The task is to find which of 9 crystals of space group R32 has a net spin moment per atom of 0.57 μB, within 0.02 μB. We shall calculate the net spin moment per atom with PBE in the unnamed code, taking one candidate after another.

The table below lists the mean nearest-neighbour distance of each candidate, taken from earlier calculations.

| candidate | mean nearest-neighbour distance (Å) |
|---|---|
| HfTi2PbO6 | 2.04 |
| VInO3 | 2.05 |
| Zr3Mn3Bi2 | 2.79 |
| SrHfTi2O6 | 2.03 |
| LaTiAl2O6 | 1.97 |
| BaHfTi2O6 | 2.04 |
| SrZrTi2O6 | 2.04 |
| TiAl2BiO6 | 1.96 |
| Sr3EuSi8 | 2.67 |

For crystals of space group R32, earlier results suggest that the net spin moment per atom is mostly larger where the mean nearest-neighbour distance is larger. This is our guide in choosing the next candidate.

Our first calculation is for SrHfTi2O6, and it gives 0.16 μB.

Too low. Following the rule of thumb, we move to a larger mean nearest-neighbour distance and try Sr3EuSi8 (2.67 Å), which gives 0.57 μB.

This lies within the tolerance, so we have found our crystal after two runs.